Exercise: at which pressure does the density of Cu3Pt (Cu3Au type) reach 12.30 g/cm³, within 0.02 g/cm³? We answer this with calculations using PBE in GPAW. The runs can be done at 0, 1.5, 3 and 4.5 GPa. No other settings are possible.

Start with 4.5 GPa. The calculation returns 12.60 g/cm³.

The value so far is too high. We know that pressure raises the density. So the next setting is 3 GPa, on the side this points to. It gives 12.50 g/cm³.

A straight line through the last two runs reaches the target at about 0.0 GPa. The nearest setting available is 0 GPa. It gives 12.29 g/cm³.

This meets the target of 12.30 g/cm³ within the tolerance. The search took three runs.